**Dependence of the in-plane stress of BeSO4 (I-4) on biaxial strain in the (001) plane**

We searched for the biaxial strain in the (001) plane at which the in-plane stress of BeSO4 (I-4) equals -1.1 GPa to within 0.1 GPa. All runs used PBEsol as implemented in Quantum ESPRESSO 7.5. The calculations are limited to -2.4, -1.2, +1.2 and +2.4 %.

We started at -1.2 % and obtained -0.6 GPa. So far the result is too high. It is known that more stretching needs more tensile stress. The search therefore moves to -2.4 %. There the value is -1.1 GPa. This meets the tolerance. In total, the search required two runs.